To pin down the pressure at which ZrRu (CsCl type) had a lattice parameter a of 3.24 Å, within 0.01 Å, a series of WC runs was made in GPAW 26.7.0. Only a fixed set of settings was available for the simulations: 0, 2, 4 and 8 GPa.

The first run, at 8 GPa, gave 3.20 Å. With the current value too low, the search drew on a basic fact: pressure usually shortens the lattice parameters. Following it, the next run was made at 4 GPa and gave 3.21 Å. The change was in the right direction but too small, so 0 GPa was tried next and gave 3.24 Å. That settled it. The result lay within the tolerance, and three runs had been enough.

For reference, the runs appear below in the sequence in which they were performed.

```
pressure (GPa),a (Å)
8,3.20
4,3.21
0,3.24
```